I wanted to find which of 9 crystals that contain gallium has a band gap of 1.71 eV, within 0.05 eV, calculating the band gap for one candidate at a time with PBE0+D3(BJ) in the unnamed plane-wave code. The crystal structures were relaxed beforehand with r2SCAN. The table below lists the mean atomic mass of each candidate, which was already known.

```
candidate    structure  mean atomic mass (u)
GaInAs2           Amm2                 83.60
AlGa2InP4          R3m                 50.64
GaInP2            Amm2                 61.62
YScGa6N8          C2/m                 41.52
YAlGa6N8          C2/m                 40.39
YGa6InN8          C2/m                 45.88
Ga4In4As3P5       Amm2                 69.86
AlGa2InAs4         R3m                 72.62
AlGa2InSb4         R3m                 96.04
```

To choose among the candidates, I rely on earlier results for crystals that contain gallium, which show that those with a higher mean atomic mass mostly have a smaller band gap.

Starting candidate: YGa6InN8, result 1.56 eV. The result is below the target. Next came YAlGa6N8, with a lower mean atomic mass of 40.39 u, which gave 2.07 eV. The two latest results, joined by a straight line, point to a mean atomic mass of roughly 44.27 u. I chose YScGa6N8, whose mean atomic mass of 41.52 u is closest, and got 1.71 eV. This is the crystal the search was meant to find, and no further candidates need checking.